### Searching among crystals of four elements for a given Debye temperature

The problem is to find which of 13 crystals of four elements has a Debye temperature of 243 K, within 20 K. The Debye temperature is calculated with PET-OMAD-S in UPET, for one candidate at a time.

Earlier work has established the mean nearest-neighbour distance of all candidates. The values are as follows.

<table>
<tr><th>candidate</th><th>structure</th><th>mean nearest-neighbour distance (Å)</th></tr>
<tr><td>BaSrPI</td><td>R3m</td><td>3.1660</td></tr>
<tr><td>Al2Ga3InN6</td><td>Cm</td><td>1.9286</td></tr>
<tr><td>Ti2MoCN2</td><td>Imm2</td><td>2.0916</td></tr>
<tr><td>Hf2TiNb3N6</td><td>P3m1</td><td>2.1795</td></tr>
<tr><td>Si9GeSnC</td><td>Cm</td><td>2.2337</td></tr>
<tr><td>Mg3Zn3Se5S</td><td>P3m1</td><td>2.4575</td></tr>
<tr><td>Mg2Zn2CdTe5</td><td>I-4m2</td><td>2.7039</td></tr>
<tr><td>Mg2AlGaAu4</td><td>P-6m2</td><td>2.6911</td></tr>
<tr><td>ZrHf2C2N</td><td>I4mm</td><td>2.2775</td></tr>
<tr><td>Al3Ga2B3N8</td><td>Pm</td><td>1.7013</td></tr>
<tr><td>Cu4BiSb3S8</td><td>Pm</td><td>2.3245</td></tr>
<tr><td>Mg3Sb2As2P2</td><td>Cmm2</td><td>2.6372</td></tr>
<tr><td>Zn3Cd3HgSe7</td><td>R3m</td><td>2.5108</td></tr>
</table>

For crystals of four elements, earlier results indicate that the Debye temperature is mostly lower where the mean nearest-neighbour distance is larger. The choice of candidate is guided accordingly.

Starting with Mg2Zn2CdTe5, we obtain 188 K.

As the result is too low, we proceed to Mg3Sb2As2P2, whose mean nearest-neighbour distance of 2.6372 Å is smaller. The calculation gives 180 K.

Contrary to the guide, the value for Mg3Sb2As2P2 departs from the target. The mean nearest-neighbour distance does not account for everything, and the search is continued. Since the value is too low, the next candidate should have a smaller mean nearest-neighbour distance. We choose Zn3Cd3HgSe7 (2.5108 Å), which gives 205 K.

Joining the last two results by a straight line, we expect the target at a mean nearest-neighbour distance of roughly 2.3187 Å. Among the candidates left, Cu4BiSb3S8 (2.3245 Å) is nearest, and its result is 268 K.

The last two results suggest, on a straight line, a mean nearest-neighbour distance of about 2.3984 Å. We therefore calculate Mg3Zn3Se5S, whose mean nearest-neighbour distance of 2.4575 Å is the closest remaining, and obtain 244 K.

This meets the requirement, and the search is complete after five runs.